## Searching crystals of space group Cm for a target minimum direct gap

Among 15 crystals of space group Cm, we search for a minimum direct gap of 0.393 eV, with a tolerance of 0.090 eV. The minimum direct gap is calculated for one candidate after another, with LDA in GPAW 26.7.0. The structures used here come from an earlier relaxation with PBE. We already know the mean atomic mass for all candidates. The table shows these values.

| candidate | mean atomic mass (u) |
|---|---|
| Al3Ga5N8 | 33.85 |
| Zn3TeSeS | 72.46 |
| Ga2Cd3SnO8 | 51.67 |
| Ge4SN4O | 39.46 |
| Al4SbAsP2 | 45.82 |
| Al2Ga3InN6 | 38.50 |
| AlGa4As5 | 68.05 |
| AlGa3As3P | 61.49 |
| Ti4SN4O | 29.56 |
| Al2Ga3SbN6 | 39.08 |
| TaNbO5 | 50.55 |
| Sc2Ga3InN6 | 41.50 |
| YGaIn2N4 | 55.54 |
| MgCd2HgTe4 | 120.01 |
| Al3SbAs2 | 58.76 |

Earlier results for crystals of space group Cm show a trend. Those with a higher mean atomic mass mostly have a smaller minimum direct gap. I used this to choose the next candidate. First we calculate Zn3TeSeS. It gives 0.794 eV. The result is above the target. The next candidate should have a higher mean atomic mass. We choose MgCd2HgTe4, at 120.01 u. It gives 0.405 eV. It meets the target within the tolerance. The search needed two runs to find this crystal.